Dependence of the volume per atom of LaCuO2 (R-3m) on strain along [11-20] under uniaxial stress

At what strain along [11-20] under uniaxial stress does the volume per atom of LaCuO2 (R-3m) come to 17.285 Å³, within 0.010 Å³? Calculations with LDA in the unnamed code answer this. The computed data cover only the settings 0, +1, +2 and +3 %.

Initially, at +2 %, the value is 17.354 Å³. It is known that stretching a crystal usually gives it more volume. As the value obtained so far is too high, +1 % is chosen next and yields 17.283 Å³. As this lies within the tolerance, no further runs are needed. The search took two runs. The exact target of 17.285 Å³ corresponds, by interpolation, to about +1.03 %.